This section describes a search for the biaxial strain in the (001) plane that brings the density of GaInTe2 (I222) to 5.80 g/cm³, within a tolerance of 0.01 g/cm³. All runs used PBE in GPAW. Runs could be performed only at -0.8, 0, +0.8 and +1.6 %.

The first run, at 0 %, gives 5.90 g/cm³. At this point the value is too high. It is known that stretching a crystal usually lowers its density. Following this, we chose +1.6 %, which gives 5.80 g/cm³. The result falls within the tolerance, which completes the search after two runs.